This search asks which share of Si replaced by Ge gives SiPbC2 (P-4m2) a lattice parameter c of 4.929 Å, with a tolerance of 0.006 Å. The answer comes from a series of calculations with PBE in Quantum ESPRESSO. Only 0, 25, 50, 75 and 100 % are available as settings for the runs, and any answer must be chosen from among them.

We begin with a first run at 25 %, which gives 4.940 Å. The value is above the target. Since one run does not show the direction, we try 0 % next and get 4.910 Å. The target 4.929 Å lies between the results for 0 % and 25 %, which are neighbouring settings, yet neither result falls within the tolerance. The closer of the two is 25 %, with 4.940 Å. A straight line between the two results would reach the target at about 16 %.